Which of 9 crystals that contain palladium has a maximum atomic spin moment of 4.06 μB, within 0.09 μB? The maximum atomic spin moment is calculated for one candidate at a time with PBEsol in SIESTA.

The density of states near the Fermi level of each candidate is known from earlier calculations and is listed in the following table.

| candidate | DOS within 0.2 eV of the Fermi level (states/eV per atom) |
|---|---|
| FePd3 (R-3m) | 0.92 |
| FeCoPdPt (Pmmm) | 0.78 |
| NiPd (WC type) | 1.94 |
| Co5Pd2 (C2/m) | 1.03 |
| Co2Pd3Pt2Si (Pm) | 0.95 |
| MnInPd2 (Heusler) | 0.46 |
| Fe4Co5Pd (Cmmm) | 0.92 |
| Ni3Pd2Pt3 (Pmmm) | 1.65 |
| NiPd (Pmmn) | 1.57 |

For crystals that contain palladium, earlier results indicate that the maximum atomic spin moment is mostly smaller when the density of states near the Fermi level is higher. The search makes use of this.

1. The first candidate is NiPd (WC type), with a maximum atomic spin moment of 0.81 μB.
2. This is too low, so a crystal with a lower density of states near the Fermi level comes next: FeCoPdPt, whose density of states near the Fermi level is 0.78 states/eV per atom. It gives 3.06 μB.
3. With the result below the target, we continue with MnInPd2, whose density of states near the Fermi level is lower at 0.46 states/eV per atom. It gives 4.06 μB.

The search thus ends with this crystal, which meets the target within the tolerance.